We look for the strain along [010] under uniaxial stress that brings the uniaxial stress of MnFeCo5Pt (Pmmm) to 4.09 GPa, allowing a tolerance of 0.50 GPa. The calculations use MACE-MPA-0 in MACE 0.3.16. Calculations are available only at -2, -1, +1 and +2 %, so the answer has to be one of these settings.

At −2 %, the starting point, the result is −5.77 GPa. With the value too low, the relevant fact is that more stretching needs more tensile stress. Accordingly the next run uses −1 %, giving −2.71 GPa. Fitting a straight line to the last two runs puts the target at about +1.2 %. We take +1 %, as close as we can get, and find 2.33 GPa. A linear estimate based on the last two results gives about +1.7 %. The closest setting available is +2 %, and there the result is 4.22 GPa. That is close enough to 4.09 GPa, and the search stops after four runs.